# Which pressure gives SiC (wurtzite) the density we want

This search looks for the pressure that gives SiC (wurtzite) a density of 3.421 g/cm³, within 0.010 g/cm³. All runs use LDA in Quantum ESPRESSO. Runs can only be done at the following settings: 0, 5, 10, 15 and 20 GPa.

The first result, at 0 GPa, is 3.284 g/cm³. We know that pressure raises the density. With the current value too low, that points toward 5 GPa, which comes out at 3.353 g/cm³. A linear estimate based on the last two runs lands at about 9.9 GPa. The run at the nearest setting, 10 GPa, gives 3.419 g/cm³. This falls inside the tolerance, so the search is finished.

The table below collects every run from this page, in the order they were made.

| pressure (GPa) | density (g/cm³) |
|---|---|
| 0 | 3.284 |
| 5 | 3.353 |
| 10 | 3.419 |